# Uniaxial strain along x and the pressure of Ti (hcp)

The task is to find the uniaxial strain along x that brings the pressure of Ti (hcp) to 2.5 GPa. A deviation of up to 0.2 GPa is accepted. We use r2SCAN in the unnamed plane-wave code. Only the settings -3, -2.5, -2, -1.5, -1 and -0.5 % are available for runs.

We start at -1.5 %. The result is 1.8 GPa.

A value that is too low calls for a change of setting. Since stretching a crystal lowers the pressure in it, the change went toward -2 %. This gave 2.4 GPa.

The value falls within the tolerance. The search took two runs in all.